### How to search crystals of three elements for a target electronic permittivity

Among 15 crystals of three elements, we look for one whose electronic permittivity comes to 6.74, allowing 0.20 either way. We calculate the electronic permittivity with r2SCAN in the unnamed plane-wave code, one crystal at a time. For each candidate, the band gap is already known from earlier calculations. The table that follows lists them.

| candidate | structure | band gap (eV) |
|---|---|---|
| Si7PbC8 | Pm | 1.2 |
| BiBrO | Pnma | 3.1 |
| CaHfF6 | Fm-3m | 8.3 |
| Li3VO4 | Pmn2_1 | 4.4 |
| AlAgTe2 | I-42d | 1.7 |
| ZnCO3 | R-3c | 4.4 |
| In2SeS2 | Cc | 1.9 |
| MgTiO3 | R-3 | 4.1 |
| NaMgF3 | cubic perovskite | 7.1 |
| KNbO3 | R-3 | 4.4 |
| CaLa2S4 | I-42d | 2.5 |
| TiSnO4 | I4_1md | 2.2 |
| Mg8Se3S5 | P3m1 | 3.4 |
| TaAgO3 | R-3c | 2.3 |
| LiAlSe2 | I-42d | 3.5 |

Among crystals of three elements, a larger band gap mostly goes together with a lower electronic permittivity, as earlier results show. This gives us a useful hint for choosing the next candidate. We start with Mg8Se3S5, whose electronic permittivity comes out as 3.95. Since the value is too low, a crystal with a smaller band gap is chosen next. This is Si7PbC8, with 1.2 eV, and it gives 7.41. From a straight line through the two most recent results, we aim for a band gap of about 1.6 eV. The nearest candidate left is AlAgTe2, at 1.7 eV, and the calculation gives 7.58. The result for AlAgTe2 moved away from the target, against the rule of thumb. So the band gap is not all that matters here. We continue the search. Since the value exceeds the target, the next candidate should have a larger band gap. The calculation for CaLa2S4, whose band gap is 2.5 eV, gives 6.63. We can stop here: this crystal meets the target of 6.74.